Among 15 crystals of space group Pnma, one with a volume per atom of 8.50 Å³ is sought. The tolerance is 0.60 Å³. Calculations use PBE in VASP and cover one candidate per run.

Known mean atomic masses of the candidates:

```
candidate   mean atomic mass (u)
MgCO3                         17
ScCoSn                        74
Li3AsO4                       20
Mn2Zn3Ga2                     64
CaCO3                         20
FeAs                          65
MnB                           33
LaFeO3                        49
TaNiC2                        66
Bi2S3                        103
BaMn4B                        61
HoCoSn                       114
Nd2SmCoSi2                    92
TmVRh                        108
ScCoP                         45
```

The choice of candidates relies on earlier results for crystals of space group Pnma. There, the volume per atom mostly rises with the mean atomic mass. Those with a higher mean atomic mass mostly have a larger volume per atom.

1. Run 1: LaFeO3. Result: 11.86 Å³.
2. The last result is too high. A crystal with a lower mean atomic mass is next. This is MnB, with a mean atomic mass of 33 u. It gives 8.34 Å³.

This crystal matches the target of 8.50 Å³. The search is complete after two runs.